To find the thickness of a hydrogen-capped film with (0001) faces that brings the ionisation energy of Si (P6_3/mmc) to 4.527 eV (within 0.007 eV), a series of PBE calculations was run in Quantum ESPRESSO 7.5. Only the following settings can be checked: 9.5, 12.7, 15.9 and 19.1 Å.

Starting at 12.7 Å yields 4.570 eV.

Too high. With only one point the direction is unclear, so 15.9 Å was tried next, giving 4.527 eV.

The result meets the target (4.527 eV) within tolerance. Search complete.